Selecting from films with (101) faces that contain silicon by surface energy

This section searches 9 films with (101) faces that contain silicon for a surface energy of 2.5 J/m², with a tolerance of 0.1 J/m². We compute the surface energy of one candidate after another with PET-OMat-S in UPET.

For each candidate, the mean nearest-neighbour distance is already known from previous calculations. The table collects these values.

| candidate | crystal structure | film | mean nearest-neighbour distance (Å) |
|---|---|---|---|
| CeFe2Si2(101) | I4/mmm | 7.3 Å | 2.22 |
| WSi2(101) | I4/mmm | 5.9 Å | 2.56 |
| LaFe2Si2(101) | I4/mmm | 15.0 Å | 2.40 |
| NiRuSi4(101) | P4/mmm | 9.5 Å | 2.35 |
| Cu2SiO4(101) | I-42m | 3.9 Å | 1.70 |
| Ta2Si(101) | I4/mcm | 9.7 Å | 2.58 |
| EuCo2Si2(101) | I4/mmm | 3.6 Å | 2.35 |
| Re2Si(101) | I4/mmm | 11.1 Å | 2.53 |
| CoIrSi4(101) | P4/mmm | 12.8 Å | 2.31 |

Among films with (101) faces that contain silicon, a larger mean nearest-neighbour distance mostly goes with a higher surface energy, as earlier results show. The search uses this relation to choose its candidates. A first calculation, for Cu2SiO4(101), returns 0.5 J/m². Too low a value calls for a larger mean nearest-neighbour distance. With 2.35 Å, EuCo2Si2(101) fits, and its calculation yields 1.7 J/m². We are below the target and move to WSi2(101), whose mean nearest-neighbour distance of 2.56 Å is larger. This gives 2.1 J/m². This result is too low, so we turn to a crystal with a larger mean nearest-neighbour distance: Ta2Si(101), whose mean nearest-neighbour distance is 2.58 Å. It gives 2.5 J/m². With this crystal the search reaches its goal. It takes four runs in all.